Using PET-OMAD-S in UPET, I calculate the transverse speed of sound of one candidate at a time until one of 10 crystals of space group C2/m reaches 3.7 km/s, within 0.1 km/s. The following list shows the mean atomic mass of all candidates, which is available before the search begins.

| candidate | mean atomic mass (u) |
|---|---|
| Hf3Ti2MoN6 | 68 |
| BaSrAl8 | 44 |
| SrCaMg4Sb4 | 71 |
| NbMoSi4 | 50 |
| CdPb5S6 | 112 |
| ZrPtSn2Se8 | 96 |
| ZrTa3C4 | 85 |
| HfTiN2 | 64 |
| NbW2Si4Ge2 | 80 |
| Ta2Nb4N3 | 86 |

Within crystals of space group C2/m, the earlier data show that a higher mean atomic mass usually means a lower transverse speed of sound. This guides which crystal I look at next.

For HfTiN2, the first crystal I calculate, the result is 3.9 km/s. Too high, so the next candidate should have a higher mean atomic mass. I pick SrCaMg4Sb4, with 71 u, which gives 2.5 km/s. From the last two results, a straight line suggests a mean atomic mass near 65 u. I take Hf3Ti2MoN6, the nearest of those left at 68 u, and obtain 3.7 km/s. This crystal meets the requirement, so no further candidates need to be checked.